Which of 11 crystals that contain sulfur has a longitudinal speed of sound of 3.9 km/s, within 0.1 km/s? To answer this, the longitudinal speed of sound is calculated for one candidate at a time with PET-OMat-S in UPET.

The table below gives the mean nearest-neighbour distance of each candidate, taken from earlier calculations.

```
candidate     structure  mean nearest-neighbour distance (Å)
Cd2HgSeS2          P3m1                                 2.60
CsLaS2             R-3m                                 3.09
Cd3CoS4            Amm2                                 2.42
Mn3SeS2           I-4m2                                 2.47
NaIrS2            P-3m1                                 2.54
Al2TeS2          I4_1md                                 2.35
Pb6SeS5            C2/m                                 3.00
SrAlGaS4         P4/nbm                                 2.40
InTlCu2Se2S2         C2                                 2.41
MnZnS2               Cm                                 2.37
Hg4SeS3           P-43m                                 2.62
```

Earlier results for crystals that contain sulfur show that those with a larger mean nearest-neighbour distance mostly have a lower longitudinal speed of sound. This trend, which holds for crystals that contain sulfur, guides the choice of candidates. The first calculation, for Hg4SeS3, yields 3.1 km/s. Too low, so the search moves to a smaller mean nearest-neighbour distance. Al2TeS2, at 2.35 Å, yields 3.9 km/s. This is the crystal sought, as its value is close enough to 3.9 km/s.